### Al3As2P (P3m1): finding the biaxial strain in the (0001) plane that gives the wanted volume per atom

Here we look for a biaxial strain in the (0001) plane that brings the volume per atom of Al3As2P (P3m1) to 22.46 Å³. The tolerance is 0.08 Å³. The runs use PET-OMAD-S in UPET. The calculations can be done at -2.4, -1.2, 0, +1.2 and +2.4 %. No other settings are available.

At 0 %, the first run gives 22.05 Å³.

With the value too low, we look to what we know: stretching a crystal usually gives it more volume. This points to +1.2 %, which gives 22.43 Å³. The search ends here, after two runs, since this result meets the target within the tolerance.